The band gap of YScSi2O7 (C2) should come to 4.355 eV, within 0.010 eV. The question is which biaxial strain in the (010) plane achieves this, and PBE calculations in CP2K settle it. The calculations could be run only at 0, +1, +2 and +3 %.

At +2 %, the first calculation yields 4.454 eV. The value is too high. One run cannot tell us the direction, so we try +1 % next. The result is 4.546 eV. Drawing a straight line through the last two results points to about +3.1 %. The closest setting we can use is +3 %. It gives 4.356 eV. That is within the tolerance, so the search ends here.